Calculations with Vashishta in LAMMPS 22 Jul 2025 are used to find the biaxial strain in the (0001) plane at which the volume per atom of SiC (R3m) comes to 10.23 Å³, allowing a deviation of 0.01 Å³. Calculations can be performed only at the following settings: -1, -0.5, 0, +0.5 and +1 %.

The search begins at 0 %, where the value obtained is 10.30 Å³.

The value obtained so far is too high. Since stretching a crystal usually gives it more volume, the next run is made at −0.5 %, which gives 10.23 Å³.

This result agrees with the target of 10.23 Å³ within the tolerance, and the search ends after two runs.